The aim was a density of 6.092 g/cm³ for TaNbO5 (Pmn2_1), within 0.005 g/cm³, by adjusting the strain along [001] under uniaxial stress. All runs were PET-MAD-S 1.6 calculations in UPET. We can run at -3, -1.5, 0, +1.5 and +3 %, but not at anything in between or beyond those.

I started at +3 %, which gave 5.985 g/cm³. Because stretching a crystal usually lowers its density, a value that is too low tells you which side of the range to search. I therefore went to 0 % and got 6.042 g/cm³. A linear estimate from the last two points puts the target at roughly -2.6 %, so the next run was at -3 %, the closest available setting, giving 6.092 g/cm³. That falls within the tolerance, so no further runs were needed.